### Locating a crystal with a given surface energy among films with (111) faces

We search 14 films with (111) faces for a surface energy of 0.791 J/m², with a tolerance of 0.090 J/m², calculating one candidate at a time with PBEsol in VASP.

Earlier calculations give the mean nearest-neighbour distance of each candidate, as listed in the table below.

```
candidate      crystal structure    film  mean nearest-neighbour distance (Å)
Al3Ag(111)            Cu3Au type  11.6 Å                                 2.84
AgW3(111)             Cu3Au type   4.6 Å                                 2.61
Mg3Pd(111)            Cu3Au type   7.2 Å                                 2.82
CoSi2(111)              fluorite  12.3 Å                                 2.28
LiGa3(111)            Cu3Au type   9.3 Å                                 2.79
K2S(111)            antifluorite   4.2 Å                                 3.18
InPt3(111)            Cu3Au type  11.5 Å                                 2.78
Rh2P(111)           antifluorite  12.7 Å                                 2.36
MnNi3(111)            Cu3Au type   6.1 Å                                 2.45
Cs2ZrI6(111)               Fm-3m  20.0 Å                                 3.10
VZn3(111)             Cu3Au type   4.3 Å                                 2.50
Cs2IrCl6(111)              Fm-3m  11.7 Å                                 2.59
PtSn2(111)              fluorite   7.4 Å                                 2.77
FePt3(111)            Cu3Au type   4.5 Å                                 2.61
```

In earlier results for films with (111) faces, crystals with a larger mean nearest-neighbour distance have usually had a lower surface energy. The search makes use of this trend.

The first candidate is Cs2ZrI6(111), whose surface energy comes out at 0.056 J/m².

To bring the value up, we pick a crystal with a smaller mean nearest-neighbour distance: Al3Ag(111), at 2.84 Å. This gives 0.771 J/m².

This crystal meets the requirement, so no further candidates need to be checked.